Here I looked for the strain along [0001] under uniaxial stress that gives CrIn2O6 (P-31m) a minimum direct gap of 0.666 eV, allowing a deviation of 0.005 eV. All runs used LDA in Quantum ESPRESSO 7.5. For the crystal structures, a relaxation with another method, PBEsol, was done first. Since the calculations can only be done at -3, -1.5, 0, +1.5 and +3 %, the question really comes down to which of these settings gets closest.

Starting at +3 %, the value is 0.702 eV. Starting at an extreme setting has a useful consequence here: the value was too high, so every remaining candidate lies on the same side. The next run used +1.5 % and returned 0.686 eV. Drawing a straight line through the last two results puts the target at roughly -0.4 %. The closest setting I could use is 0 %, and it gives 0.665 eV. This result is within the tolerance, which ends the search.

So you can follow the steps, I have put all the runs in a table in the order they were made.

| strain (%) | minimum direct gap (eV) |
|---|---|
| 3 | 0.702 |
| 1.5 | 0.686 |
| 0 | 0.665 |